**Using thickness of a film with (100) faces to steer SiGeN2O (P2_1) toward a chosen minimum direct gap**

At which thickness of a film with (100) faces does the minimum direct gap of SiGeN2O (P2_1) reach 4.72 eV, within 0.02 eV? We answer this with HSE06@PBE calculations in GPAW. The geometries were taken from an earlier relaxation with LDA. Only the settings 4.8, 9.5, 14.3 and 19.1 Å are available, so the search is limited to these values.

Run one is at 19.1 Å. It gives 4.88 eV. The value from the first run, made at the extreme setting, is too high. With only one direction left, we take 9.5 Å next. The result is 4.73 eV. That is within the tolerance, and the search ends after two runs.